Here the question is which of 13 crystals that contain molybdenum gives a volume per atom of 11.931 Å³. A deviation of 0.600 Å³ is allowed. The volume per atom is calculated candidate by candidate, using LDA in CP2K 2026.2.

Each candidate comes with a known mean atomic mass. The values are listed here.

| candidate | structure | mean atomic mass (u) |
|---|---|---|
| Mo3SnTe8 | Pmm2 | 118.95 |
| MoSnO5 | Amm2 | 42.09 |
| ZrMoN2 | P-3m1 | 53.80 |
| ZrMoPCl | Pmm2 | 63.40 |
| Mo2TeS3 | P3m1 | 69.28 |
| AlMo3C2 | P6_3/mmc | 56.48 |
| VMoSi2Ge2 | Aem2 | 58.05 |
| Mo2Se3S | Imm2 | 76.81 |
| Zr2TiMoTe8 | P2/m | 112.26 |
| CaMoO4 | I4_1/a | 33.34 |
| MoSe2 | P6_3/mmc | 84.63 |
| VMoGe4 | Cmme | 72.90 |
| AlMo3 | Immm | 78.71 |

Earlier results for crystals that contain molybdenum show a trend. Those with a higher mean atomic mass mostly have a larger volume per atom. This guides the choice. The search begins with Mo2Se3S. The volume per atom is 18.992 Å³. Too high. The next candidate needs a lower mean atomic mass. That is MoSnO5, at 42.09 u. Its result is 13.586 Å³. The value is too high. The next crystal, CaMoO4, has a lower mean atomic mass: 33.34 u. It gives 12.342 Å³. The value lies within the tolerance. The crystal we wanted has been found.